At what biaxial strain in the (10-10) plane does the band gap of SiO2 (P6_222) reach 6.380 eV, to within 0.010 eV? In this example we answer that question with r2SCAN calculations in GPAW. Each calculation has to use one of the settings listed here: -1.2, 0, +1.2 and +2.4 %.

Starting at 0 %, we obtain 6.349 eV. The value is too low, but with only one run we do not yet know which direction to take. A second run at +1.2 % gives 6.271 eV.

That step took us away from the target, so the next run is at -1.2 %, on the other side. This gives 6.380 eV. That is close enough to the target of 6.380 eV, and we can stop.